The target here is a transverse speed of sound of 3.58 km/s for LiCu2Si (Heusler), accepted within 0.02 km/s. Runs at different values of the pressure are calculated with PBEsol in Quantum ESPRESSO 7.5 until one meets it. Only the settings 0, 5, 10, 15 and 20 GPa can be computed.

Starting at 0 GPa, the calculation returns 3.27 km/s. With the first run at the edge of the available settings already too low, the search can only continue in one direction. It proceeds to 10 GPa, where the result is 3.49 km/s. A linear estimate from the last two results places the target near 14.1 GPa. The next run is therefore at 15 GPa, the closest setting available, and it gives 3.58 km/s. The search is complete after three runs, because this value is within the tolerance.

The runs discussed so far appear below, listed in the order in which they were made.

| pressure (GPa) | transverse speed of sound (km/s) |
|---|---|
| 0 | 3.27 |
| 10 | 3.49 |
| 15 | 3.58 |